### How the biaxial strain in the (0001) plane can bring SiC (wurtzite) to a wanted strain normal to the plane

To find out at which biaxial strain in the (0001) plane the strain normal to the plane of SiC (wurtzite) equals -0.169 % to within 0.030 %, a series of r2SCAN calculations was run in GPAW. Only the settings -2, -1, +1 and +2 % were available for the runs.

The first run, at -2 %, gives 0.366 %.

Physics gives a clear hint here: a crystal that is stretched in a plane usually gets thinner across it. With the value too high, the next setting to try was +1 %, and it produced -0.168 %.

This value is sufficiently close to the target, and so no further runs were needed.